## Which of the crystals of space group F-43m has the wanted linear thermal expansion coefficient at 300 K

We look for a crystal among 10 crystals of space group F-43m whose linear thermal expansion coefficient at 300 K is 14.1 ×10⁻⁶/K, to within 0.8 ×10⁻⁶/K. Candidates are calculated one by one with PBEsol in VASP. We already have the shear modulus of every candidate from earlier calculations. These values are:

```
candidate,shear modulus (GPa)
Na2LiPb,9.0
Li2AgGe,33.0
Na2AuSn,17.0
Li2AuGe,35.8
Li2InPd,22.4
Li2AgSn,27.0
Na2AgSn,16.2
TiAlAgIr,43.3
Li2AlPt,41.1
Li2CuGe,47.1
```

We rely on a trend seen in earlier results for crystals of space group F-43m. Those with a higher shear modulus mostly have a smaller linear thermal expansion coefficient at 300 K.

1. The first candidate is TiAlAgIr, whose linear thermal expansion coefficient at 300 K comes out at 10.8 ×10⁻⁶/K.
2. Since the value falls short of the target, Li2AlPt was taken next because of its lower shear modulus of 41.1 GPa. The result is 14.2 ×10⁻⁶/K.

This crystal meets the target of 14.1 ×10⁻⁶/K, and the search stops after two runs.